We search for the share of Si replaced by Ge at which the volume per atom of Si2N2O (Cmc2_1) reaches 12.36 Å³ within 0.09 Å³, using MACE-MPA-0+D3(BJ) calculations in MACE. The available settings are limited to 0, 25, 50, 75 and 100 %.

The search begins at 0 %, which gives 11.90 Å³.

Because the first run already sits at the end of the available range and its result is too low, the search continues on the one remaining side with 50 %, which yields 12.87 Å³.

From a straight line through the two most recent runs, the target lies at roughly 24 %. At 25 %, the closest available setting, we find 12.35 Å³.

The search therefore ends after three runs, since the result falls within the tolerance.

We summarize all of these runs in the table below, listed in the order in which they ran.

| share replaced (%) | volume per atom (Å³) |
|---|---|
| 0 | 11.90 |
| 50 | 12.87 |
| 25 | 12.35 |